**Locating a crystal with a set minimum optical phonon frequency among crystals with the rutile structure**

Objective: a minimum optical phonon frequency of 142 cm⁻¹ ± 1 cm⁻¹ among 8 crystals with the rutile structure. Method: PBEsol in GPAW, one candidate per run. Earlier calculations give the following values of bulk modulus for the candidates.

| candidate | bulk modulus (GPa) |
|---|---|
| HfO2 | 227.03 |
| CoF2 | 120.06 |
| GeO2 | 241.62 |
| FeF2 | 113.16 |
| TiO2 | 229.34 |
| MgF2 | 99.67 |
| NiF2 | 126.90 |
| ZnF2 | 112.59 |

Earlier results for crystals with the rutile structure show that those with a higher bulk modulus mostly have a higher minimum optical phonon frequency. This guides the choice of candidates.

First candidate: NiF2. Calculated minimum optical phonon frequency: 67 cm⁻¹.

The result is too low. TiO2, with a higher bulk modulus (229.34 GPa), follows and gives 89 cm⁻¹.

The value falls short of the target. Next is GeO2, which has a higher bulk modulus (241.62 GPa). Result: 142 cm⁻¹.

The value agrees with 142 cm⁻¹ within tolerance, which identifies this crystal as the one being searched for.